### Pressure as a means of setting the density of LaScAl2O6 (P4/mmm)

We determine the pressure at which the density of LaScAl2O6 (P4/mmm) reaches 5.47 g/cm³ to within 0.02 g/cm³, using PET-MAD-S 1.6 calculations performed with UPET. The available runs are restricted to settings of 0, 5, 10 and 20 GPa.

The first run, at 20 GPa, gives 5.93 g/cm³.

The current value is too high. As pressure raises the density, the appropriate next setting is 5 GPa, for which the calculation returned 5.59 g/cm³.

A straight line through the last two runs reaches the target at approximately −0.3 GPa. The nearest available setting, 0 GPa, gives 5.46 g/cm³.

This value lies within the tolerance, and the search therefore ends after three runs.